## Selection from crystals of two elements by band gap

A crystal with a band gap of 0.619 eV, within 0.060 eV, was sought among 8 crystals of two elements. The band gap was calculated for one candidate after another with PBE+D3 in SIESTA 5.4.2. The calculations were done on structures that had previously been relaxed with r2SCAN.

The candidates are listed below together with their mean atomic mass, known from before.

| candidate | structure | mean atomic mass (u) |
|---|---|---|
| Na3Sb | P6_3/mmc | 47.7 |
| GaAs | Pa-3 | 72.3 |
| ZnP2 | P2_1/c | 42.4 |
| SiC | P3m1 | 20.0 |
| Mg3P2 | Pn-3m | 27.0 |
| HgP2 | P2_1/c | 87.5 |
| CdP2 | P2_1/c | 58.1 |
| Na2S | antifluorite | 26.0 |

Among crystals of two elements, earlier results indicate that the band gap is mostly smaller where the mean atomic mass is higher. This served as a guide in the search.

1. The first calculation was done for HgP2 and gave a band gap of 0.252 eV.
2. Too low a result was obtained, and the next candidate, GaAs, was picked for its lower mean atomic mass of 72.3 u. Its result is 0.000 eV.
3. Against the rule of thumb, GaAs took the result further from the target. Evidently the mean atomic mass is not the only thing that matters, and the search went on. To bring the result up, CdP2 was taken next, as its mean atomic mass of 58.1 u is lower. It gave 0.592 eV.

This lies within the tolerance, and the search was stopped after three runs, with this crystal as the result.